At which pressure does the mean nearest-neighbour distance of Nb (bcc) reach 2.866 Å, within 0.002 Å? To answer this I ran calculations with EAM in LAMMPS. As it stands, we can compute results at 0, 1.5, 3 and 6 GPa and at no other settings.

A first run at 6 GPa gave a value of 2.832 Å.

With the result too low, I relied on the fact that pressure usually brings the atoms closer together. That points towards 1.5 GPa, which gave 2.856 Å.

The last two runs, joined by a straight line, suggest about -0.4 GPa. At 0 GPa, the nearest setting available, the result was 2.865 Å.

As this is within the tolerance, no further runs were needed. The search took three runs in total.